At which share of Br replaced by I does the band gap of CdSnBr4 (C2/m) reach 2.341 eV, within 0.030 eV? We answer this with HSE06@PBE calculations in GPAW. The geometries used here come from earlier relaxations with rev-vdW-DF2. The choice of settings is limited to 0, 25, 50, 75 and 100 %.

Starting at 100 % gives 2.242 eV. The first result, taken at an end of the range, was too low. This leaves only one direction open. Running with 50 % gives 2.412 eV. The linear estimate from the last two runs is about 71 %. We use the closest setting, 75 %, and get 2.337 eV. The result lies within the tolerance, and the target of 2.341 eV is met after three runs.